Among 10 crystals of space group I4_1md, a crystal with a volume per atom of 13.2 Å³, within 0.5 Å³, was sought. The volume per atom was calculated for one candidate at a time with PBE in CP2K.

Known values of the mean atomic mass for the candidates are as follows.

\begin{tabular}{lr}
\hline
candidate & mean atomic mass (u) \\
\hline
TaAs & 127.9 \\
NbNO & 41.0 \\
YAlGe & 62.8 \\
MoP & 63.5 \\
TaP & 106.0 \\
LaPtSi & 120.7 \\
ZrHfO4 & 55.6 \\
HfSiO4 & 45.1 \\
LaPtGe & 135.5 \\
TaN & 97.5 \\
\hline
\end{tabular}

Among crystals of space group I4_1md, a higher mean atomic mass has mostly gone with a larger volume per atom in earlier results, and the selection was made accordingly.

The calculation for LaPtSi, taken first, yields 22.6 Å³.

This is above the target, so a crystal with a lower mean atomic mass was chosen next: HfSiO4, whose mean atomic mass is 45.1 u. It gives 10.3 Å³.

A straight line through the last two results puts the target at a mean atomic mass of about 62.9 u. Of the remaining candidates, YAlGe (62.8 u) comes nearest and gives 21.2 Å³.

The linear estimate from the last two results is a mean atomic mass of about 49.8 u. The closest remaining candidate is ZrHfO4, with 55.6 u, and it yields 12.7 Å³.

With this result within the tolerance, the search is complete. It required four runs.